The task is to find, among 13 crystals that contain calcium, one with a density of 5.03 g/cm³ to within 0.20 g/cm³. I run PBEsol in VASP for one candidate after another. The table below lists the mean atomic mass of each candidate, which is already known.

| candidate | structure | mean atomic mass (u) |
|---|---|---|
| Ca3AsI3 | Pm-3m | 82.3 |
| CaZn2O3 | P3m1 | 36.5 |
| SrCaTi2O6 | R3 | 31.9 |
| Ca3ZnO4 | Pmm2 | 31.2 |
| CaSn2PbO6 | Amm2 | 58.1 |
| CaSi2 | rutile | 32.1 |
| Ca3Sn2O7 | Cmcm | 39.1 |
| Ca2HN | P-3m1 | 23.8 |
| CaRu2PbO6 | I-42m | 54.5 |
| Ca2NiMoO6 | Fm-3m | 33.1 |
| CaMg2P2O8 | R3m | 21.4 |
| Ca2FeO3 | Immm | 30.7 |
| CaLi2ZrAs4 | P4mm | 55.6 |

Among crystals that contain calcium, a higher mean atomic mass has mostly gone with a higher density in earlier results, and this guides my choice. My first run is for Ca2HN, and the result is 2.50 g/cm³. Too low, so I move to a higher mean atomic mass and pick CaRu2PbO6 (54.5 u). The result is 7.77 g/cm³. The straight line through the last two results crosses the target at a mean atomic mass near 38.5 u. The nearest candidate still open is Ca3Sn2O7, with 39.1 u, and its result is 4.94 g/cm³. With this crystal the search is complete after three runs.